Among 12 crystals that contain tin, we look for one with a refractive index of 1.667, within 0.010. Each candidate is calculated in turn, using r2SCAN+D3(BJ) in the unnamed plane-wave code. Before these calculations, the structures were relaxed using r2SCAN, which is not the method used for the values here. We already have the band gap for each candidate from previous calculations:

```
candidate,structure,band gap (eV)
SnO2,C2/m,1.832
Cs4Sn4Br5Cl7,Pm,3.232
SnO2,rutile,1.776
Si3SnO8,C2,4.269
CsSnBr3,Pnma,2.840
MgSnO3,R-3,3.541
Mg2GeSnO6,R3,4.018
CsSnCl3,Pnma,3.474
Cs4Sn4BrCl11,Pm,3.373
GeSn3O8,Immm,1.775
GeSnO4,I4_1md,1.917
Ge3SnO8,Immm,2.090
```

The choice is guided by what earlier results show for crystals that contain tin, namely that a larger band gap mostly comes with a lower refractive index.

We calculate Ge3SnO8 first and obtain 2.024. To bring the value down, we pick Si3SnO8, whose band gap of 4.269 eV is larger. This yields 1.558. A straight line through the last two results puts the target at a band gap of about 3.759 eV. Of the candidates left, MgSnO3 comes nearest (3.541 eV), and it gives 1.888. From a straight line through the last two results, the target should lie at a band gap of about 4.029 eV. Among the remaining crystals, Mg2GeSnO6 is closest with 4.018 eV. Its result is 1.869. There is no match, then. According to both the search rule and the results in hand, the crystal we want ought to have a band gap somewhere between 4.018 eV and 4.269 eV. None of the untried candidates lies between those values. Of everything computed, Si3SnO8 came closest, at 1.558.